We want to find the pressure at which In2Ge2O7 (C2/m) has a volume per atom of 12.1 Å³, allowing 0.1 Å³ either way. Each run is a calculation with PET-OMAD-S in UPET. Runs are available at 0, 5, 10 and 15 GPa and at no other settings.

Starting at 0 GPa, the calculation returns 13.0 Å³. Our current value is too high. Because pressure lowers the volume per atom, the next run uses 5 GPa, and the result is 12.6 Å³. The straight line through our last two points crosses the target near 11.2 GPa. Running at 10 GPa, the closest setting, gives 12.1 Å³. This is within the tolerance of the target, so the search ends here after three runs.